## Selecting from crystals that contain hydrogen by effective electron mass

Which of 8 crystals that contain hydrogen has an effective electron mass of 0.46 mₑ, within 0.02 mₑ? To answer this, we calculate the effective electron mass with PBEsol in FLEUR, one candidate at a time. The crystal structures were relaxed beforehand with r2SCAN, a different method from the one used for these values. Each candidate's band gap has been calculated before, and the values are summarised below.

| candidate | band gap (eV) |
|---|---|
| Cd2HF3 (Pn-3m) | 2.6 |
| La2HS2F (P-6m2) | 1.9 |
| Li2HCl (R-3m) | 3.9 |
| La2HSe2F (P-6m2) | 1.7 |
| Rb2CaH4 (I4/mmm) | 3.1 |
| Cd4H5F3 (P-43m) | 0.6 |
| La2HSeSF (P3m1) | 1.8 |
| SrAlSnH (P3m1) | 0.6 |

The choice is guided by earlier results for crystals that contain hydrogen. In these, a larger band gap mostly comes with a larger effective electron mass.

The search starts with La2HSeSF, which gives 0.42 mₑ. As the value falls short of the target, a crystal with a larger band gap is chosen next. This is La2HS2F, at 1.9 eV, and the result is 0.46 mₑ. Since the result lies within the tolerance of the target, this is the crystal we were searching for.